Calculations with PBEsol in the unnamed code are used to find the pressure that brings the density of Cu (fcc) to 9.33 g/cm³ within 0.02 g/cm³. Only the following settings can be evaluated: -2, -1, 0, 0.9, 2.1, 4.5, 9, 15 and 22.5 GPa.

The starting point is −1 GPa. The result there is 9.27 g/cm³.
With the result too low, the next setting is chosen on the side indicated by physics: pressure raises the density. The run at 2.1 GPa returns 9.44 g/cm³.
A linear estimate from the last two runs places the target near 0.09 GPa. The run is therefore made at 0 GPa, the closest available setting, and gives 9.33 g/cm³.
The result is close enough to the target, and the search stops after three runs.